For GaAlN2 (P3m1), the question is which biaxial strain in the (11-20) plane gives a band gap of 4.09 eV within 0.03 eV. It is answered with G0W0@PBE calculations, run in VASP. All structures used here had first been relaxed with PBEsol. The choice is limited to -1, 0, +1 and +2 %, since these are the only settings at which runs can be made.

The first run, at +2 %, gives 3.86 eV.

A result below the target from the first run, made at an extreme setting, leaves only one side of the range to explore. The search therefore moves to +1 %, where the value is 4.09 eV. The target, 4.09 eV, is reached within the tolerance, so the search ends.